At what pressure does the lattice parameter a of ZrWSiN (R3m) reach 3.169 Å, within 0.005 Å? Calculations with LDA in the unnamed code are used to answer this. Results can be obtained at 0, 5, 10, 15 and 20 GPa and at no other setting.

The initial run is made at 20 GPa and gives 3.071 Å. Given that pressure usually shortens the lattice parameters, a value that is too low points towards 10 GPa. The run at that setting gives 3.117 Å. A straight line through the last two runs reaches the target at about -1.3 GPa. The nearest available setting, 0 GPa, gives 3.169 Å. This falls within the tolerance of the target, so the search ends.